Among 14 point defects in crystals that contain zinc, I search for a substitution energy of 5.7 eV within 0.2 eV, using PET-OMat-S in UPET for one candidate after another.

Earlier calculations provide the change in volume per atom for each candidate, as follows.

```
candidate,crystal structure,defect,change in volume (%)
Zn2NiPd,Pmmm,"Fe-doped, cell of 32 atoms",-0.700
Mg3Zn2O5,Immm,"Ga-doped, cell of 50 atoms",0.485
MgZnCd3Te5,R3m,"Cl-doped, cell of 30 atoms",0.265
Mg2Zn2BeS5,R3m,"Sb-doped, cell of 40 atoms",2.443
SrZn2P2,P-3m1,"Ge-doped, cell of 30 atoms",0.947
MgZnSnO4,Imma,"Al-doped, cell of 28 atoms",-3.267
Mg2ZnO3,P-3m1,"Ag-doped, cell of 24 atoms",2.971
MgZnAg6,P4/mmm,"Cd-doped, cell of 32 atoms",0.417
Zn2Al5,C2/m,"Ni-doped, cell of 35 atoms",-1.702
Zn2SiO4,I-42d,"Sb-doped, cell of 28 atoms",5.208
Zn6TeS5,Cm,"Ga-doped, cell of 24 atoms",1.538
Zn2PBr,R3m,"Si-doped, +1% biaxial strain in the (0001) plane, cell of 28 atoms",-0.257
Zn2CdSe3,P3m1,"Ga-doped, cell of 24 atoms",1.432
La2TiZnO6,R-3,"Ba-doped, cell of 30 atoms",1.564
```

In earlier results for point defects in crystals that contain zinc, the substitution energy mostly rises with the change in volume per atom, so a larger change in volume per atom points to a higher substitution energy. I picked candidates on that basis. The first candidate is Ni-doped Zn2Al5, with a substitution energy of -0.8 eV. Since the value is below the target, I choose Ag-doped Mg2ZnO3, whose change in volume per atom is larger at 2.971 %. Its result is 3.5 eV. To bring the value up, I pick Sb-doped Zn2SiO4, with a larger change in volume per atom (5.208 %), and get 5.8 eV. With this result, the search is complete. This is the crystal I was after.